The thickness of a film with (100) faces is varied until the electron affinity of MgZn4S5 (I-4), calculated with PBEsol in GPAW, lies within 0.010 eV of 4.458 eV. The choice is limited to 4.3, 8.6, 12.8 and 17.1 Å, since runs are possible only there.

At 12.8 Å, the first run gives 4.423 eV. The result lies below the target, and one run cannot tell which way to move. Trying 8.6 Å gives 4.321 eV. Reversing direction, a run at 17.1 Å gives 4.460 eV. This is within the tolerance, so the search ends after three runs.